### Searching crystals of space group P4/mmm that contain tungsten for a target basal-plane phonon-limited resistivity at 300 K

Among 12 crystals of space group P4/mmm that contain tungsten, we want the one that reaches a basal-plane phonon-limited resistivity at 300 K of 12.2 μΩ cm, within 1.0 μΩ cm. We compute the basal-plane phonon-limited resistivity at 300 K with PBEsol in the unnamed plane-wave code, one crystal after another. Earlier calculations already give the Fermi velocity of each candidate, so we list them here.

<table>
<tr><th>candidate</th><th>mean Fermi velocity (×10⁵ m/s)</th></tr>
<tr><td>IrW</td><td>7.989</td></tr>
<tr><td>TiIr2W</td><td>4.206</td></tr>
<tr><td>AlCo2W</td><td>3.879</td></tr>
<tr><td>Nb3W</td><td>5.611</td></tr>
<tr><td>Ta2CuW</td><td>3.194</td></tr>
<tr><td>Ta3W</td><td>5.728</td></tr>
<tr><td>CuIr2W</td><td>5.320</td></tr>
<tr><td>TaW3</td><td>7.723</td></tr>
<tr><td>Ti2InW</td><td>3.368</td></tr>
<tr><td>TiAlW2</td><td>4.095</td></tr>
<tr><td>AlIr2W</td><td>7.936</td></tr>
<tr><td>NbW3</td><td>7.892</td></tr>
</table>

If we look at earlier results for crystals of space group P4/mmm that contain tungsten, a higher Fermi velocity mostly comes with a lower basal-plane phonon-limited resistivity at 300 K. We choose the next candidate with that in mind. We start with Ta3W, and its basal-plane phonon-limited resistivity at 300 K comes out at 9.8 μΩ cm. Too low. We move to a lower Fermi velocity and take CuIr2W, whose Fermi velocity is 5.320 ×10⁵ m/s. It gives 11.0 μΩ cm. That is too low, so we pick a crystal with a lower Fermi velocity: TiAlW2, at 4.095 ×10⁵ m/s, which gives 38.5 μΩ cm. That is too high, so we pick a crystal with a higher Fermi velocity: TiIr2W, at 4.206 ×10⁵ m/s, which gives 18.4 μΩ cm. The target is 12.2 μΩ cm, and the results plus the guiding rule place the wanted Fermi velocity somewhere between 4.206 ×10⁵ m/s and 5.320 ×10⁵ m/s. When we check the candidates we have not run yet, none of them has a Fermi velocity in that band. The search therefore ends here, with CuIr2W closest at 11.0 μΩ cm.